# Adjustment of the lattice parameter a of NbP (I4_1md) by variation of the pressure

The lattice parameter a of NbP (I4_1md) is to be brought to 3.2877 Å, within 0.0020 Å, by choice of the pressure. Runs at several settings are calculated with r2SCAN in VASP 6.6.1. The runs are restricted to 0, 3, 6 and 12 GPa.

A first run at 3 GPa gives 3.3214 Å. Because pressure usually shortens the lattice parameters, a value that is too high indicates on which side the next setting should lie. The setting 12 GPa was taken and yielded 3.2864 Å. This result is accepted, as it falls within the tolerance of the target. The search required two runs.